Which of 12 films that contain gallium has an ionisation energy of 6.6 eV, within 0.1 eV? The ionisation energy is calculated with r2SCAN in the unnamed plane-wave code, one candidate at a time. Before these calculations, the structures had been relaxed with PBEsol. The band gap of each candidate is known from earlier calculations:

| candidate | crystal structure | film | band gap (eV) |
|---|---|---|---|
| Al3Ga2Sb5(100) | C2 | 19.4 Å | 0.60 |
| GaInSbAs(11-20) | P3m1 | 10.7 Å | 1.14 |
| GaCuSe2(110) | I-42d | 13.8 Å | 1.19 |
| AlGa4InAs2P4(010) | Cm | 5.9 Å | 0.38 |
| AlGa4N5(10-10) | – | 14 Å, Al at the surface | 2.21 |
| Ga3In2As5(100) | I-4m2 | 8.2 Å | 1.17 |
| Ga2AsP(110) | I-42d | 17.7 Å | 1.20 |
| AlGaIn2Sb4(11-20) | P3m1 | 11.2 Å | 1.13 |
| GaInAs2(11-20) | R3m | 10.4 Å | 1.05 |
| AlGa2InO6(100) | – | 13 Å, Al at the surface | 2.65 |
| Ga3InSbAs3(010) | Cm | 10.4 Å | 0.92 |
| AlGaAg2As2I2(100) | C2 | 12.3 Å | 1.18 |

For films that contain gallium, earlier results suggest that band gap and ionisation energy rise together: a larger band gap usually means a higher ionisation energy. This is how the candidates are chosen. The first candidate is AlGaIn2Sb4(11-20), with an ionisation energy of 4.9 eV. That is below the target, so the next candidate has a larger band gap: AlGa2InO6(100), at 2.65 eV. It gives 6.9 eV. A linear estimate through the last two points gives a band gap of about 2.42 eV. The remaining crystal closest to that is AlGa4N5(10-10), at 2.21 eV. It comes out at 5.6 eV. No crystal was found. Over three runs, the results narrowed the expected band gap to the range from 2.21 eV to 2.65 eV, and the rule used for the search points to the same range. None of the remaining candidates has a band gap there. AlGa2InO6(100) came closest, with 6.9 eV.